Sought: the biaxial strain in the (001) plane that gives AgSbS2 (Pmmm) a density of 4.790 g/cm³, within 0.007 g/cm³. All runs were made with PET-OMat-S in UPET. No settings other than 0, +0.8, +1.6 and +2.4 % were considered in the calculations.

A first run is made at 0 %. It gives 4.838 g/cm³.

The next run used +0.8 %, which gave 4.791 g/cm³. This setting was chosen on the side indicated by physics, since stretching a crystal usually lowers its density and the preceding value was too high.

This value lies within the tolerance, so the search was concluded after two runs.